The question was which of 11 crystals of space group R-3m would reach a density of 3.840 g/cm³, to within 0.200 g/cm³. To answer it, the density was calculated for one candidate after another with rev-vdW-DF2, using VASP. The following table lists the candidates with their mean atomic mass, which did not need to be calculated.

```
candidate  mean atomic mass (u)
KScO2                     29.01
InBi3Se6                 121.56
Pt3Te4                   156.52
As2Te2Se                  96.80
Bi2Te2S                  141.04
BS                        21.44
InBi3S6                   93.41
Sb2Te2Se                 115.54
Zn3CdCl8                  49.35
P2Te2Se                   79.22
Sn4P3                     81.11
```

For crystals of space group R-3m, earlier results had shown that a higher mean atomic mass mostly went with a higher density. The next candidate was chosen with this in mind.

The first candidate was Sb2Te2Se, with a calculated density of 6.225 g/cm³.

The value was too high. The next candidate therefore had a lower mean atomic mass: P2Te2Se, with 79.22 u, which gave 5.418 g/cm³.

Since the result was above the target, I moved to a lower mean atomic mass and took Zn3CdCl8 (49.35 u). This gave 3.702 g/cm³.

This matched the target of 3.840 g/cm³, and the search was stopped.